The task is to find the pressure at which LaNbO4 (I4_1/a) has a maximum zone-centre phonon frequency without LO shift of 796.9 cm⁻¹, allowing a deviation of 0.8 cm⁻¹. To do so, we perform calculations with PBE in the unnamed plane-wave code. Only the settings 0, 3, 6 and 9 GPa are available for the calculations.

At 0 GPa, the calculated value is 782.9 cm⁻¹. With the first run at an end of the range and its result too low, the remaining candidates lie on one side. 6 GPa is run next and gives 795.1 cm⁻¹.

The change went the right way but fell short. A further step, to 9 GPa, yields 799.0 cm⁻¹. At this stage we have tried the neighbouring settings 6 GPa and 9 GPa. The target of 796.9 cm⁻¹ lies between their results, but neither falls within the tolerance, so the search stops here. The nearest result belongs to 6 GPa and equals 795.1 cm⁻¹. A linear estimate places the target at roughly 7.4 GPa.